## Finding the pressure that gives Ba2Na2H3F3 (P-4m2) a chosen lattice parameter a

This search looks for the pressure at which the lattice parameter a of Ba2Na2H3F3 (P-4m2) equals 4.024 Å, to within 0.010 Å. All runs are done with PET-OMat-S in UPET. The available settings are 0, 3, 6 and 12 GPa, and no others can be run.

The first setting is 3 GPa, and it gives 4.188 Å. The current result is too high, and pressure usually shortens the lattice parameters. The search therefore continues with 6 GPa, which gives 4.123 Å. A straight line through the last two points crosses the target at about 10.6 GPa. Of the available settings, 12 GPa is nearest. It gives 4.021 Å. That lies within the tolerance around the target of 4.024 Å. The search stops here.